Task: among 12 point defects in crystals that contain silicon, find one with a substitution energy of 11.47 eV, within 0.10 eV. The substitution energy is calculated one candidate at a time with SevenNet-0+D3(BJ) in SevenNet 0.13.0. The change in volume per atom of every candidate is known from earlier calculations and listed below.

| candidate | crystal structure | defect | change in volume (%) |
|---|---|---|---|
| SiC | I-4m2 | Sb-doped, +0.5% biaxial strain in the (001) plane, cell of 32 atoms | 2.241 |
| WMoSi4 | P2 | V-doped, cell of 36 atoms | -0.520 |
| SiSn | wurtzite | Co-doped, cell of 36 atoms | -0.799 |
| SiO2 | I4_1/amd | Ag-doped, cell of 30 atoms | 8.329 |
| CrSi2 | P6_422 | Sn-doped, cell of 27 atoms | 3.550 |
| Mg2Si2AsP3 | C2 | Sb-doped, cell of 32 atoms | 1.976 |
| In2Si2O7 | C2/m | Sb-doped, cell of 55 atoms | 0.494 |
| Si3N4 | P6_3/m | S-doped, cell of 28 atoms | 4.537 |
| Sc2Si2O7 | C2/m | Al-doped, cell of 33 atoms | 1.670 |
| Si5GeN8 | Pm | O-doped, cell of 42 atoms | 0.058 |
| SiS2 | P2_1/c | Bi-doped, cell of 36 atoms | 3.581 |
| HfSiC2 | P3m1 | Ga-doped, cell of 32 atoms | 1.399 |

For point defects in crystals that contain silicon, a larger change in volume per atom has mostly come with a higher substitution energy in earlier results, and the choice uses this.

Starting with Sb-doped SiC gives 3.15 eV. Below target, so Ag-doped SiO2 is chosen for its larger change in volume per atom of 8.329 %. It yields 11.53 eV. This is the crystal that was looked for.